**Locating a prescribed substitution energy within a set of point defects in crystals that contain tantalum**

The question is which of 12 point defects in crystals that contain tantalum has a substitution energy of 1.170 eV, to within 0.200 eV. Candidates are calculated one after the other with MACE-MPA-0 in MACE.

The change in volume per atom of every candidate is known from earlier calculations. The following table collects these values.

```
candidate    crystal structure                                                             defect  change in volume (%)
TiTaMo6                 P4/mmm                                         Mg-doped, cell of 32 atoms                   0.2
TaNbAl2N4O2                 P1                                          C-doped, cell of 30 atoms                   0.3
Mg2TaN3                   C2/m                                         Sn-doped, cell of 36 atoms                   1.8
Ta2CN                     Pmma                                          H-doped, cell of 32 atoms                   0.1
Ta                         bcc                                         Ni-doped, cell of 32 atoms                  −1.5
Ta3NbC4                  P-6m2                                          O-doped, cell of 32 atoms                  −0.3
ZrTiTaN3                  P3m1                                          W-doped, cell of 24 atoms                  −0.1
TaCo2Ru                 P4/mmm                                         Ni-doped, cell of 32 atoms                  −0.7
Sr2TaGaO6                 I4/m                                         Cl-doped, cell of 40 atoms                   2.4
TiTaAl12Mo2             I4/mmm                                         Ga-doped, cell of 32 atoms                   0.0
Ta2Si                     Ibam  Ga-doped, −1% biaxial strain in the (100) plane, cell of 24 atoms                   0.5
TaB2                    P6/mmm                                         Ti-doped, cell of 24 atoms                  −0.6
```

Among point defects in crystals that contain tantalum, the change in volume per atom and the substitution energy mostly rise together, according to earlier results. The search uses this relation.

1. Ga-doped TiTaAl12Mo2 is calculated first. The result is 0.312 eV.
2. This result is too low. A crystal with a larger change in volume per atom is taken next. This is Ga-doped Ta2Si, with a change in volume per atom of 0.5 %, and it gives 1.089 eV.

It meets the target of 1.170 eV within the tolerance. The search ends after two runs.